Which of 15 crystals that contain zinc has a volume per atom of 14.365 Å³, within 0.800 Å³? Candidates are calculated one at a time with PBEsol in VASP 6.6.1.

The candidates and their known mean atomic masses are listed below.

\begin{tabular}{lr}
\hline
candidate & mean atomic mass (u) \\
\hline
Zn3Pt3Ge2 (R3m) & 116 \\
Mg3ZnGe2O8 (P-3m1) & 29 \\
ZnSn3Te4 (Pm-3m) & 116 \\
Sr3ZnO4 (Cmmm) & 49 \\
KLiZnS2 (I-4m2) & 35 \\
Mg2ZnTe3 (I-4m2) & 83 \\
ZnPdP4 (Pc) & 49 \\
MgZn3O4 (P4/mmm) & 36 \\
Mg3Zn2O5 (I4/mmm) & 28 \\
Zn7CdO8 (P3m1) & 44 \\
ZnBe2CdTe2Se2 (Cm) & 76 \\
Zn5CdSe6 (P3m1) & 76 \\
ZnPb2Te2S (P-3m1) & 128 \\
La2Zn3Ni4Ge3 (P6/mmm) & 77 \\
MgZn2HgS4 (Pm) & 60 \\
\hline
\end{tabular}

The choice of candidates is guided by earlier results for crystals that contain zinc. In these, the volume per atom is mostly larger when the mean atomic mass is higher.

Starting with KLiZnS2, the result is 19.970 Å³. The result is above the target. A lower mean atomic mass is chosen next: Mg3Zn2O5, with 28 u, which gives 9.514 Å³. From a straight line through the last two results, the target lies at a mean atomic mass of about 31 u. The next candidate is Mg3ZnGe2O8, with 29 u. Its result is 11.009 Å³. By the search rule and the results so far, the wanted crystal should have a mean atomic mass from 29 u to 35 u. Among the untried candidates, none has a mean atomic mass in this range. The search therefore ends here. The closest result is 11.009 Å³, obtained for Mg3ZnGe2O8.